I look for the biaxial strain in the (0001) plane at which the volume per atom of Ge7Te6Se (R3) comes to 25.940 Å³, within 0.040 Å³, using PBEsol in CP2K. The available settings are -3.6, -2.4, -1.2 and 0 %, and I have no runs between them.

My first run is at 0 % and yields 26.696 Å³. The last result was too high. Since stretching a crystal usually gives it more volume, the target lies toward −1.2 %, and that run gave 26.387 Å³. A linear estimate from the last two runs puts the target near −2.9 %, so I run at −2.4 %, the closest available setting. It gives 26.102 Å³. Drawing a straight line through the last two results, I expect the target at about −3.1 %. At −3.6 %, the nearest setting, I get 25.927 Å³. This result is within the tolerance, which ends the search after four runs.